Calculations with r2SCAN in GPAW were used to find the strain along [1-100] under uniaxial stress at which the minimum direct gap of TiSiC2 (P3m1) is 1.499 eV, within 0.010 eV. There are no runs outside 0, +1.5, +3 and +4.5 %, so intermediate settings cannot be checked.

First run, at 0 %: 1.669 eV.

Too high at the extreme setting means the remaining settings are all on one side. The next run uses +1.5 % and returns 1.579 eV.

From a linear estimate the target lies at about +2.8 %, so next is +3 %, the closest available. It gives 1.495 eV.

That is within the tolerance of the target, so the search stops here after three runs.

All runs described above, in the order they were made:

| strain (%) | minimum direct gap (eV) |
|---|---|
| 0 | 1.669 |
| 1.5 | 1.579 |
| 3 | 1.495 |